Among 12 crystals of space group I-4m2, a crystal with a volume per atom of 25.476 Å³, within 0.400 Å³, is sought. Candidates are calculated one after the other with PET-MAD-S 1.6+D3(BJ) in UPET 0.3.1.

The following table gives the mean atomic mass, already known, for each candidate.

```
candidate	mean atomic mass (u)
Cd5TeSe4	100.6
MgScSe2I	70.8
Ga3In2P5	59.4
MgScS2I	52.1
In3As2P	87.5
CdHg4S5	107.5
MgScTe2I	90.3
Al2GaP3	36.1
Mg3Te2Se	67.8
In5SbAs4	99.6
HfGeO4	52.5
Cd7Se2S5	78.9
```

In choosing candidates, use is made of earlier results for crystals of space group I-4m2, in which a larger volume per atom was mostly found where the mean atomic mass was higher.

A first calculation was made for HfGeO4, giving 12.187 Å³. Since the result was too low, CdHg4S5 was chosen next for its higher mean atomic mass of 107.5 u. A value of 25.566 Å³ was obtained. With this result, the crystal sought is identified, and the search is stopped.